Which of 11 crystals of four elements has a maximum zone-centre phonon frequency without LO shift of 914 cm⁻¹, within 20 cm⁻¹? We calculate maximum zone-centre phonon frequency without LO shift for one candidate at a time, at the r2SCAN level with VASP 6.6.1.

From earlier calculations, the volume per atom of every candidate is already known and is given in the following table.

```
candidate   structure  volume per atom (Å³)
Al2GaSbAs2       P3m1                 25.01
AlBSbAs           R3m                 21.27
AlInAsP        Pmn2_1                 24.19
SrMg2AsP         P3m1                 24.08
AlIn2AsP2        P3m1                 24.73
CaGaSnH          P3m1                 20.31
CuAgPdBi        F-43m                 18.01
TiPbBi2O6          R3                 14.94
B5SbAs2P2        Imm2                 13.66
MgZrAlIr        F-43m                 16.54
TaPbAsO6         P312                 13.61
```

For crystals of four elements, earlier results show that a larger volume per atom mostly goes with a lower maximum zone-centre phonon frequency without LO shift. This trend guides the choice of the next candidate. Starting with CaGaSnH yields 1337 cm⁻¹. Since the value is too high, Al2GaSbAs2 is tried next, having a larger volume per atom of 25.01 Å³. It yields 374 cm⁻¹. From a straight line through the two latest points, the target lies near a volume per atom of 22.37 Å³. We calculate AlBSbAs, at 21.27 Å³, and obtain 557 cm⁻¹. Combining the completed calculations with the search criterion places the volume per atom of the sought crystal between 20.31 Å³ and 21.27 Å³. None of the untested candidates lies within this window. Among the crystals computed so far, AlBSbAs came closest, with 557 cm⁻¹.